## A search among crystals of space group Pnma that contain oxygen for a given mean nearest-neighbour distance

Among 13 crystals of space group Pnma that contain oxygen, one with a mean nearest-neighbour distance of 1.7425 Å (tolerance 0.0200 Å) is sought. Candidates are calculated one after the other with rigid-ion Morse in LAMMPS. The following table lists the candidates together with their known mean atomic mass.

```
candidate  mean atomic mass (u)
MgTiO3                       24
ZnGeO3                       37
CaZrO3                       36
Al2GeO5                      26
Mg2SiO4                      20
ZnSiO3                       28
Ba2GeO4                      59
ZnSnO3                       46
SrCaO2                       40
MgSiO3                       20
SrZrO3                       45
CaTiO3                       27
GdScO3                       50
```

Earlier results for crystals of space group Pnma that contain oxygen show that those with a higher mean atomic mass mostly have a larger mean nearest-neighbour distance. This guides the choice of the next candidate.

1. We start with GdScO3, which gives 2.1442 Å.
2. The result lies above the target. We therefore move to a lower mean atomic mass and calculate MgTiO3 (24 u), which yields 1.9701 Å.
3. To bring the value down, we go to a lower mean atomic mass. The candidate Mg2SiO4, at 20 u, gives 1.7360 Å.

This crystal is the one sought, and the search ends with three runs in total.